To find a crystal among 10 films with (110) faces whose electron affinity is 3.4 eV, within 0.1 eV, we run PBE calculations in GPAW 26.7.0 for one candidate at a time.

We begin from the band gap of each candidate, known from earlier calculations and shown in the table below.

```
candidate      crystal structure                     film  band gap (eV)
HfSiO4(110)             I4_1/amd                   11.7 Å           4.50
AgInTe2(110)               I-42d                    9.3 Å           0.98
Ba2YTaO6(110)              Fm-3m                    6.0 Å           2.15
ZnSe(110)                      –  12 Å, Se at the surface           1.65
ZnTe(110)            zinc blende                    8.7 Å           1.76
Na2ClF(110)               P4/mmm                   13.3 Å           4.98
Lu2Si2O7(110)               C2/m                   10.7 Å           4.03
SiGeSn2(110)                Imm2          8.3 Å, H-capped           1.10
SiGeO4(110)               I4_1md                    6.5 Å           2.83
RbKIBr(110)               P4/mmm                    3.5 Å           3.91
```

Earlier results for films with (110) faces show that those with a larger band gap mostly have a smaller electron affinity. This guides the choice of the next candidate.

For ZnSe(110), the first candidate, the result is 4.0 eV. Being above the target, this points to a larger band gap, so we try Ba2YTaO6(110) at 2.15 eV. It yields 2.8 eV. Joining the two most recent results by a straight line, the target should lie at a band gap of roughly 1.90 eV. We therefore try ZnTe(110) (1.76 eV) and obtain 3.5 eV. This is the crystal we wanted, and the search ended after three runs.